Among 11 crystals of space group P-6m2, we seek one whose minimum optical phonon frequency is 115 cm⁻¹, to within 6 cm⁻¹. Each candidate is calculated in turn with PBEsol, using VASP.

The bulk modulus of each candidate is known from earlier calculations and is listed in the following table.

| candidate | bulk modulus (GPa) |
|---|---|
| Ti4AlSiN2 | 178 |
| NaSr2AsI2 | 25 |
| NiRu5 | 321 |
| VSnH | 135 |
| Na2Be2SbAs | 41 |
| CuAgBi2O4 | 103 |
| ZrMoC2 | 293 |
| InCu2Sn | 91 |
| Sr2NiCuAs2 | 70 |
| Sc2InCuO4 | 134 |
| Na2Be3S4 | 38 |

Since earlier results for crystals of space group P-6m2 show that a higher bulk modulus mostly accompanies a higher minimum optical phonon frequency, we let the bulk modulus guide the choice.

1. The search starts at Na2Be3S4, whose calculated minimum optical phonon frequency is 46 cm⁻¹.
2. Since the value is too low, the next candidate should have a higher bulk modulus. We choose VSnH (135 GPa), which gives 193 cm⁻¹.
3. Joining the last two results by a straight line, we expect the target at a bulk modulus of roughly 84 GPa. Among the candidates left, InCu2Sn (91 GPa) is nearest, and its result is 116 cm⁻¹.

This crystal is therefore the one sought, and the search ends here.